## Finding the biaxial strain in the (100) plane that gives PbO (Pbcm) a chosen volume per atom

We look for the biaxial strain in the (100) plane that brings the volume per atom of PbO (Pbcm) to 20.599 Å³ within 0.050 Å³, using rev-vdW-DF2 in VASP. The set of possible settings consists of 0, +1.2, +2.4 and +3.6 % and nothing in between.

The first run, at 0 %, gives 19.646 Å³. The current result is too low. We use the fact that stretching a crystal usually gives it more volume and choose +1.2 % as the next setting. This run gives 19.975 Å³. Through the last two results, a straight line hits the target near +3.5 %. At +3.6 %, the nearest setting we can use, we get 20.627 Å³. That is close enough to the target 20.599 Å³, and the search ends. It takes three runs in total.